Tuning Au (fcc) to a chosen density by varying the pressure

Using Quantum ESPRESSO 7.5 with PBEsol, we search for the pressure at which Au (fcc) has a density of 19.734 g/cm³, to within 0.030 g/cm³. Runs can be done at 0, 1.5, 3, 4.5 and 6 GPa, but not at any setting in between or beyond.

We start at 0 GPa and get 19.268 g/cm³.

So far the value is too low. Since pressure raises the density, the next setting to try is 1.5 GPa, which gives 19.427 g/cm³.

Drawing a straight line through the last two points puts the target near 4.4 GPa, so we run at 4.5 GPa, the closest setting available, and get 19.729 g/cm³.

This result is close enough, so no further runs are needed.